One candidate at a time, the ionisation energy of 14 films that contain cadmium is calculated with SCAN in VASP 6.6.1 until one comes to 7.81 eV, within 0.05 eV. Before these calculations, all structures were relaxed with r2SCAN.

From earlier calculations, the band gap values are as follows.

| candidate | crystal structure | film | band gap (eV) |
|---|---|---|---|
| Cd2HgS3(11-20) | P3m1 | 8.3 Å | 1.58 |
| ZnCdO2(11-20) | R3m | 6.9 Å | 1.12 |
| Cd2HgTe2S(010) | Imm2 | 8.9 Å | 1.09 |
| Cd2Sn3O8(100) | C2/m | 10.6 Å | 2.15 |
| V2CdO6(010) | C2/m | 7.2 Å | 3.07 |
| CdHgS2(11-20) | R3m | 8.3 Å | 1.40 |
| MgCd2S3(010) | Imm2 | 18.4 Å | 2.33 |
| CaCd2C3N6(010) | C2/m | 10.7 Å | 2.84 |
| Cd3SeS2(100) | Imm2 | 8.4 Å | 1.92 |
| CdTe(11-20) | wurtzite | 11.5 Å | 1.74 |
| CdPb4Te4S(11-20) | R3m | 4.4 Å | 1.37 |
| Cd2TeSe(11-20) | P3m1 | 8.9 Å | 1.81 |
| CdS(110) | zinc blende | 12.4 Å | 1.86 |
| MgCdTe2(11-20) | R3m | 11.4 Å | 2.11 |

For films that contain cadmium, previous results link a larger band gap to a higher ionisation energy in most cases, which informs the next choice. The search starts with CaCd2C3N6(010), which gives 5.51 eV. This is too low, so the next candidate has a larger band gap: V2CdO6(010), with 3.07 eV. It gives 7.78 eV. This is the crystal that was looked for, after two runs.